**Finding the biaxial strain in the (100) plane at which Ga2Fe6C (P4/mmm) reaches a target density of states near the Fermi level**

The density of states near the Fermi level of Ga2Fe6C (P4/mmm) depends on the biaxial strain in the (100) plane. Using LDA in SIESTA, we search for the setting that brings it to 0.905 states/eV per atom, within 0.005 states/eV per atom. The calculations use structures that had previously been relaxed with PBEsol. Runs are available at -3.6, -2.4, -1.2 and 0 % and at no other settings.

We begin at 0 % and obtain 0.796 states/eV per atom.

An extreme setting was tried first. Its result falls short of the target, which leaves settings on one side only. Next: −2.4 %, with 0.861 states/eV per atom.

A linear estimate from the last two runs places the target near −4.0 %. We therefore run at −3.6 %, the closest setting available, and obtain 0.903 states/eV per atom.

This agrees with the target of 0.905 states/eV per atom within the tolerance, which concludes the search after three runs.